A screen of crystals of space group P2 for a chosen band gap

The question was which of 14 crystals of space group P2 had a band gap of 2.01 eV, within 0.10 eV. We calculated the band gap one candidate at a time, with PBE in VASP.

Earlier work had computed the mean nearest-neighbour distance for all candidates. The values follow.

```
candidate    mean nearest-neighbour distance (Å)
ZrSiGeO6                                  1.7080
Li2ZnSiGeO6                               1.7566
CdW2SnO8                                  1.9318
SiGe2SnO8                                 1.8526
HfTi2VSe8                                 2.4510
HfTi2VS8                                  2.3210
ZrHfGe2O8                                 1.9318
ZrTi3O8                                   1.9029
HfSiGe2O8                                 1.8409
ScCuW2O8                                  1.9087
Ge5Sn3Sb4                                 2.9076
ZrSiSnO6                                  1.7750
HfTi2VO8                                  1.9131
NaAlMo2O8                                 1.8598
```

Earlier results for crystals of space group P2 showed a pattern. Those with a larger mean nearest-neighbour distance mostly had a smaller band gap. This guided the choice. First came ScCuW2O8. Its band gap was 0.86 eV. This was too low. We picked ZrSiGeO6, with a smaller mean nearest-neighbour distance of 1.7080 Å. The result was 4.48 eV. The linear estimate gave a mean nearest-neighbour distance of about 1.8449 Å. HfSiGe2O8, at 1.8409 Å, was the nearest candidate left. Its result was 2.77 eV. From the last two results, a straight line pointed to a mean nearest-neighbour distance near 1.9000 Å. We took ZrTi3O8, whose mean nearest-neighbour distance was 1.9029 Å. It gave 2.66 eV. The target window for mean nearest-neighbour distance was set at 1.9029 Å to 1.9087 Å. It followed from the earlier results and the rule that guided the search. No candidate left untried had a mean nearest-neighbour distance inside it. The nearest value was ZrTi3O8's, 2.66 eV. The search ended there.